# Which of the crystals that contain strontium has the wanted shear modulus

Which of the 14 crystals that contain strontium has a shear modulus of 28.2 GPa, within 4.0 GPa? We calculate the shear modulus of one candidate after another with PBEsol in VASP. Earlier calculations provide the formation energy for each of the candidates, which we collect in the table below.

| candidate | structure | formation energy (eV/atom) |
|---|---|---|
| NaSrLiGeS4 | I-4 | -1.2297 |
| Sr2AsBr | R-3m | -1.6427 |
| Sr3ZrTi2O9 | P-3m1 | -3.3064 |
| Sr3CaBr2N2 | Pm | -1.4540 |
| SrCa | CsCl type | 0.0228 |
| Sr2HfFeO6 | Fm-3m | -2.7800 |
| SrRu2P2 | I4/mmm | -0.9553 |
| SrMg2InSn | I4mm | -0.4181 |
| Sr3Ga3SiGe2H3 | R3 | -0.5116 |
| NaSrAs | half-Heusler | -0.8364 |
| Sr2HfSnO6 | P4/mmm | -2.8997 |
| BaSrHfTiO6 | Pmmm | -3.3523 |
| SrPd2 | cubic Laves | -0.6155 |
| K2SrC2O6 | R-3m | -2.0804 |

To decide which candidate to try, we rely on earlier results for crystals that contain strontium, in which those with a higher formation energy mostly have a lower shear modulus.

For the first candidate, Sr2HfFeO6, the calculation gives 108.2 GPa. That is too high, so the next candidate should have a higher formation energy: SrMg2InSn, with -0.4181 eV/atom, which gives 27.8 GPa. This crystal satisfies the target of 28.2 GPa, which ends the search.